For Ba2TiSnO6 (P4/mmm), we search for the biaxial strain in the (001) plane that gives a density of 6.160 g/cm³ within 0.020 g/cm³. The runs use PBE in VASP 6.6.1. Calculations are available only at 0, +1.5, +3 and +4.5 %.

Run one uses 0 % and gives 6.421 g/cm³. Because stretching a crystal usually lowers its density, a result that is too high points to +1.5 %. That setting gives 6.296 g/cm³. A linear estimate from the last two runs gives about +3.1 %. We run at +3 %, the closest setting, and obtain 6.170 g/cm³. The target is reached at +3 %, with 6.170 g/cm³. In total, we made three runs.

The table below lists all runs in the order in which they were made.

| strain (%) | density (g/cm³) |
|---|---|
| 0 | 6.421 |
| 1.5 | 6.296 |
| 3 | 6.170 |